The question is which of 15 crystals that contain indium has a mean nearest-neighbour distance of 1.926 Å, within 0.030 Å. The mean nearest-neighbour distance is calculated one candidate at a time with r2SCAN in VASP. For every candidate, the mean atomic mass is known in advance. It is listed below.

```
candidate   structure  mean atomic mass (u)
In4SeSO4        P-6m2                 63.43
AlInBi2           R3m                139.94
In3Au8Bi        P-6m2                177.43
YIn5N6          P-3m1                 62.25
AlGaIn2N4          Pm                 47.80
In3BN4           P3m1                 51.41
ScGa2InSe6       Imm2                 77.30
Ba2InSbO6      P4/mmm                 60.72
AlInO3           Imma                 37.96
InCuAgAu        F-43m                120.80
AlIn7AsN7          Pm                 62.73
Ba2InSbO6       Fm-3m                 60.72
Al2Ga2InP5        R3m                 46.31
Ga2In3P5        I-4m2                 63.88
ScGaInN3         I4mm                 45.25
```

Earlier results for crystals that contain indium show that those with a higher mean atomic mass mostly have a larger mean nearest-neighbour distance. This trend guides the choice of candidates. The calculation for Ga2In3P5 comes first. It yields 2.465 Å. The target is lower than this result. A candidate with a lower mean atomic mass is therefore chosen. AlInO3, at 37.96 u, gives 1.937 Å. This matches the target of 1.926 Å within the tolerance. It is the crystal that was sought.